The volume per atom of Ta2C (CdI2 type) depends on the biaxial strain in the (0001) plane. Using PBEsol in VASP, we search for the setting that brings it to 13.38 Å³, within 0.03 Å³. Each run must use one of the following settings: -3.6, -2.4, -1.2 and 0 %.

The run at -3.6 % serves as a starting point and gives 12.95 Å³. The value obtained so far is too low. Since stretching a crystal usually gives it more volume, the next run uses -2.4 %, which gives 13.17 Å³. A straight line through the last two runs reaches the target at about -1.3 %. The nearest available setting is -1.2 %, which gives 13.40 Å³. This result lies within the tolerance of the target, and the search ends here.